For HfNi2Si2 (I4/mmm), the strain along [001] under uniaxial stress is sought that brings the mean nearest-neighbour distance to 2.3864 Å, within 0.0005 Å, using MACE-MPA-0 calculations in MACE. Calculations are available only at -2, -1, 0, +1 and +2 %.

Run one, at -1 %: 2.3889 Å.

The value so far is too high. Since stretching a crystal usually moves its atoms apart, the next run uses -2 %, which gives 2.3866 Å. Result: -2 %, giving 2.3866 Å, which meets the target after two runs.